Here the search is over 12 crystals of space group I4/mmm for a longitudinal speed of sound of 3.874 km/s, allowing 0.200 km/s. The calculations are done one at a time with MACE-MPA-0 in MACE 0.3.16.

The volume per atom values below come from earlier calculations, one for each candidate.

| candidate | volume per atom (Å³) |
|---|---|
| Al2Fe | 12.433 |
| Fe2Pd | 13.436 |
| NbNi2Si2 | 12.869 |
| Nb2VCN2 | 10.631 |
| Ba4ZnCu2HgO8 | 18.488 |
| Zr2Hf3O10 | 11.105 |
| Co3Ni | 10.953 |
| MoSi2 | 13.572 |
| Ga2PdPt5 | 15.308 |
| HfTa2C3 | 11.567 |
| Rb2PtH4 | 21.043 |
| Ti3Mo2N5 | 9.754 |

Among crystals of space group I4/mmm, the earlier results show a trend: a larger volume per atom mostly comes with a lower longitudinal speed of sound. This tells us where to look.

Starting with Ti3Mo2N5, the calculated longitudinal speed of sound is 7.829 km/s. That is too high, so the next candidate should have a larger volume per atom: Ba4ZnCu2HgO8, with 18.488 Å³. It gives 3.956 km/s. With this result the crystal counts as a match for 3.874 km/s, and no further candidates need to be checked.